## Searching crystals that contain zinc for a given effective electron mass

Which of 12 crystals that contain zinc has an effective electron mass of 0.25 mₑ, within 0.02 mₑ? Candidates are calculated one at a time, using TASK in GPAW. Before these calculations, each structure was relaxed with r2SCAN. Known values of the band gap, from earlier calculations, are as follows:

| candidate | structure | band gap (eV) |
|---|---|---|
| Mg2Zn2SeS3 | Pmm2 | 3.967 |
| ZnP2 | P2_1/c | 1.344 |
| HfZnN2 | R-3m | 2.368 |
| ZnCd4Se2S3 | Imm2 | 2.179 |
| MgZn3SeS3 | Pm | 3.711 |
| ZnCdSeS | P3m1 | 2.287 |
| Zn4SeS3 | Pmm2 | 3.415 |
| ZnPbSe2 | Pmn2_1 | 2.306 |
| Zn2CdTeSe2 | P3m1 | 1.134 |
| Mg3ZnSeS3 | Pmm2 | 4.678 |
| ZnCdSn2As4 | I-4 | 0.565 |
| Zn2TeSe | P3m1 | 1.837 |

For crystals that contain zinc, band gap and effective electron mass tend to rise together. Earlier results show a larger band gap mostly paired with a larger effective electron mass. This steers the choice. The search starts with Mg2Zn2SeS3. The result is 0.28 mₑ. The value lies above the target. A candidate with a smaller band gap is needed. MgZn3SeS3, at 3.711 eV, gives 0.25 mₑ. This crystal fits the requirement. No further candidates are needed.